At which thickness of a film with (110) faces does the ionisation energy of GaP (zinc blende) come to 5.461 eV, within 0.007 eV? We answer this with LDA calculations in GPAW with local orbitals. We take the crystal structures as relaxed with r2SCAN and do not relax them again. Runs are available at 5.8, 7.7, 9.6 and 11.5 Å and at no other setting.

We start at 9.6 Å and obtain 5.476 eV. Since the value exceeds the target and one run gives no direction, we add a run at 7.7 Å. It returns 5.523 eV.

The value moves away from the target, so the next run lies on the other side, at 11.5 Å, and yields 5.459 eV. The result lies within the tolerance, which ends the search after three runs.